Which of 9 indium vacancies in crystals that contain phosphorus has a defect formation energy of 1.660 eV, within 0.090 eV? We answer this one candidate at a time. Each calculation uses PET-OMAD-S in UPET 0.3.1.

Earlier calculations give the outward shift of the neighbours of each candidate. The table lists these values.

| candidate | crystal structure | defect | mean outward shift of neighbours (Å) |
|---|---|---|---|
| AlIn5P6 | Cm | In vacancy (site 2 of 5), cell of 23 atoms | -0.1 |
| Ga3In4AsP6 | Cm | In vacancy (site 2 of 4), cell of 27 atoms | -0.2 |
| In2SbP | P3m1 | In vacancy (next to 1 P and 3 Sb), cell of 35 atoms | -0.5 |
| In4As3P | Cmm2 | In vacancy (site 4 of 4), cell of 31 atoms | -0.4 |
| In3AsP2 | P3m1 | In vacancy (site 6 of 6), cell of 35 atoms | -0.2 |
| InP | rock salt | In vacancy, cell of 31 atoms | 0.1 |
| GaIn2AsP2 | P3m1 | In vacancy (next to 3 As and 1 P), cell of 23 atoms | -0.3 |
| InBP2 | R3m | In vacancy, cell of 27 atoms | -0.5 |
| Ga2In2As3P | P3m1 | In vacancy (next to 4 As), cell of 31 atoms | -0.4 |

For indium vacancies in crystals that contain phosphorus, outward shifts of the neighbours and defect formation energies mostly rise together in earlier results. So a larger outward shift of the neighbours points to a higher defect formation energy. The choice follows this rule.

First candidate: the In vacancy in Ga2In2As3P, with a defect formation energy of 2.723 eV. Too high. The next candidate needs a smaller outward shift of the neighbours. We take the In vacancy in In2SbP, at -0.5 Å. The result is 1.706 eV. This crystal is the one we were looking for. The search ends.